In this protocol the formation energy of 10 crystals that contain germanium is calculated one crystal after the other with PBE in Quantum ESPRESSO until one of them reaches -2.4511 eV/atom within 0.0700 eV/atom.

Earlier calculations provide the volume per atom for every candidate, and these values are collected in the table below.

```
candidate          volume per atom (Å³)
Ni3PdSi2Ge2 (Pm)                 13.691
Ti8Si5Ge3 (C2/m)                 15.271
Ca3GeN (Pm-3m)                   22.360
ScTaGe2O6 (Fm-3m)                13.073
RuGe (P6_3/mmc)                  18.843
Ge3TeSeS (P3m1)                  24.176
Ge2N2O (Imm2)                    14.272
Ge2SnS3 (I4/mmm)                 21.923
TiGe2SnO6 (Pmm2)                 13.916
HfGeO4 (P2_1/c)                  11.249
```

The choice of candidate follows a trend seen in earlier results for crystals that contain germanium: where the volume per atom is larger, the formation energy is mostly higher as well. The search starts with Ca3GeN, whose formation energy is calculated to be -0.7423 eV/atom. To bring the value down toward the target, a crystal with a smaller volume per atom is chosen next: Ni3PdSi2Ge2, at 13.691 Å³, which gives -0.3899 eV/atom. Against the expectation, the value for Ni3PdSi2Ge2 lies further from the target, which shows that the volume per atom does not determine the outcome by itself. We proceed with the search. Because the last result is too high, we move to HfGeO4, whose volume per atom of 11.249 Å³ is smaller. The calculation yields -2.4869 eV/atom. Since the value falls inside the tolerance, the search ends here with this crystal as the one sought.